Matching a target effective hole mass within crystals that contain calcium

Question: which of 11 crystals that contain calcium reaches an effective hole mass of 2.688 mₑ, within 0.090 mₑ? I answer it one calculation at a time, with r2SCAN+rVV10 in the unnamed plane-wave code. Each candidate's minimum direct gap, taken from earlier calculations, is shown below.

| candidate | minimum direct gap (eV) |
|---|---|
| Sr3CaNb2O9 (P-3m1) | 3.49 |
| CaZnO2 (P-4m2) | 2.40 |
| Sr2Ca2BiSbO (I4mm) | 1.22 |
| CaCdSi2O6 (C2/c) | 4.56 |
| Ca2ZrGeO6 (Amm2) | 4.10 |
| CaZnSn2O4 (P4mm) | 2.02 |
| Ca2AlAgTe4 (I-42m) | 2.21 |
| Ca5Br8Cl2 (P4/n) | 4.92 |
| Ca3HgO4 (P4/mmm) | 1.42 |
| BaSrCa2Sb2O (I4mm) | 0.94 |
| CaHfN2 (I4_1/amd) | 0.46 |

My choice follows earlier results for crystals that contain calcium, in which the effective hole mass is mostly larger where the minimum direct gap is larger. CaHfN2 comes first. It gives 0.577 mₑ. Below target. The next choice is Sr3CaNb2O9, with a larger minimum direct gap of 3.49 eV, giving 1.495 mₑ. That is below the target. Next is Ca5Br8Cl2, with a larger minimum direct gap of 4.92 eV. Result: 2.644 mₑ. This crystal fits, which ends the search.